**Searching crystals of two elements for a chosen density**

Here the question is which of 12 crystals of two elements reaches a density of 6.111 g/cm³, within 0.300 g/cm³. We answer it by calculating one candidate after another with BEEF-vdW in VASP.

Each candidate's mean atomic mass is known in advance, as the following table shows.

```
candidate	mean atomic mass (u)
Al2Cu (antifluorite)	39.2
CoN (zinc blende)	36.5
AlFe (CsCl type)	41.4
TiCu2 (P6/mmm)	58.3
NbAl (P4/mmm)	59.9
Ta3Pt (Pm-3n)	184.5
Ti3Cu (Pm-3n)	51.8
La2O3 (P-3m1)	65.2
InAs (zinc blende)	94.9
VO2 (P4_2/mnm)	27.6
Pd3Sn (Fm-3m)	109.5
Li2O (antifluorite)	10.0
```

The search draws on a trend among crystals of two elements: in earlier results, those with a higher mean atomic mass mostly show a higher density.

The first candidate is Al2Cu, and its density is 4.003 g/cm³.

That is too low, so the next candidate has a higher mean atomic mass: La2O3, at 65.2 u. It gives 6.425 g/cm³.

A linear estimate calls for a mean atomic mass of about 61.8 u. The nearest candidate still untried is NbAl, at 59.9 u, and its result is 5.904 g/cm³.

This crystal is the one the search looks for, so the search ends.